Here 13 crystals that contain phosphorus are searched for a maximum zone-centre phonon frequency without LO shift of 510.8 cm⁻¹, within 30.0 cm⁻¹. PBE+D3(BJ) runs in the unnamed code take them one after another.

The volume per atom of every candidate is known from earlier calculations and listed below.

```
candidate          volume per atom (Å³)
ZrP5 (Cmcm)                       16.21
MgCdPI (P3m1)                     30.51
B4PN3 (P-6m2)                     10.61
NbPF (P-6m2)                      15.47
SiGeP2 (P3m1)                     22.76
SrPbPI (Pmm2)                     43.17
YPbPI2 (P-6m2)                    41.55
Cu2WP2Cl2 (Fmm2)                  21.25
AlB5P6 (P-6m2)                    16.90
Sc2PBrCl2 (P2/m)                  27.29
Lu2PBrCl2 (P2/m)                  30.25
NbPBr (P-6m2)                     19.36
ReMoP2Cl2 (P-6m2)                 16.47
```

Earlier results for crystals that contain phosphorus show that a larger volume per atom mostly goes with a lower maximum zone-centre phonon frequency without LO shift. This guides the choice.

First up: AlB5P6. Result: 945.6 cm⁻¹. Above target, so Lu2PBrCl2 is chosen for its larger volume per atom of 30.25 Å³. It yields 373.7 cm⁻¹. The last two points suggest, on a straight line, a volume per atom of about 27.05 Å³. With 27.29 Å³, Sc2PBrCl2 is the closest remaining choice, giving 429.4 cm⁻¹. Joining the last two results by a straight line points to a volume per atom of roughly 22.96 Å³. SiGeP2 lies nearest with 22.76 Å³ and yields 522.8 cm⁻¹. The search ends with SiGeP2, at 522.8 cm⁻¹, after four runs.